### Which biaxial strain in the (0001) plane brings W2SeS3 (P-3m1) to the wanted minimum direct gap?

We look for the biaxial strain in the (0001) plane at which the minimum direct gap of W2SeS3 (P-3m1) reaches 1.89 eV, within 0.02 eV, and answer this with vdW-DF-C09 calculations in SIESTA. We relax the crystal structures with PBE+D3(BJ) before these calculations. We restrict the search to -1.2, 0, +1.2 and +2.4 %, since the setup allows runs at these settings only.

We begin with a run at +1.2 %, which gives 1.56 eV. Since the value is too low and one point gives no direction, we make a second run at 0 %. It yields 1.72 eV. By a linear estimate, the target lies at about -1.3 %. The run at -1.2 %, the nearest available setting, gives 1.90 eV. We meet the target of 1.89 eV at -1.2 %, with 1.90 eV. This takes three runs altogether.